Searching crystals that contain niobium for a given density

Among 12 crystals that contain niobium, which one has a density of 6.669 g/cm³ to within 0.200 g/cm³? I find out by calculating candidates one by one with PBE, in VASP.

Known beforehand is the mean atomic mass of each candidate. It is listed here.

```json
[
  {"candidate": "TiNbC2", "structure": "R-3m", "mean atomic mass (u)": 41.20},
  {"candidate": "NbFeB", "structure": "Fmmm", "mean atomic mass (u)": 53.19},
  {"candidate": "Ba4TaNbAl2O12", "structure": "I4/mmm", "mean atomic mass (u)": 53.46},
  {"candidate": "TaNb3V2N6", "structure": "P3m1", "mean atomic mass (u)": 53.80},
  {"candidate": "Rb3NbO8", "structure": "I-42m", "mean atomic mass (u)": 39.78},
  {"candidate": "Ti2NbMoC4", "structure": "R3m", "mean atomic mass (u)": 41.58},
  {"candidate": "Ta2Nb3C5", "structure": "Amm2", "mean atomic mass (u)": 70.07},
  {"candidate": "Zr4Nb2N3", "structure": "C2/m", "mean atomic mass (u)": 65.86},
  {"candidate": "Li2TaNbO6", "structure": "C2/c", "mean atomic mass (u)": 38.37},
  {"candidate": "NbGaO4", "structure": "Pmc2_1", "mean atomic mass (u)": 37.77},
  {"candidate": "NbSi", "structure": "Cmmm", "mean atomic mass (u)": 60.50},
  {"candidate": "ZrNbO4", "structure": "P4/nbm", "mean atomic mass (u)": 41.35}
]
```

I choose candidates with the help of earlier results for crystals that contain niobium: in these, the mean atomic mass and the density mostly rise together, so a higher mean atomic mass points to a higher density.

NbFeB comes first and gives 7.683 g/cm³.

Since the result lies above the target, I choose a candidate with a lower mean atomic mass. It is Ti2NbMoC4 (41.58 u), and the result is 6.574 g/cm³.

This crystal meets the target of 6.669 g/cm³, so the search ends here.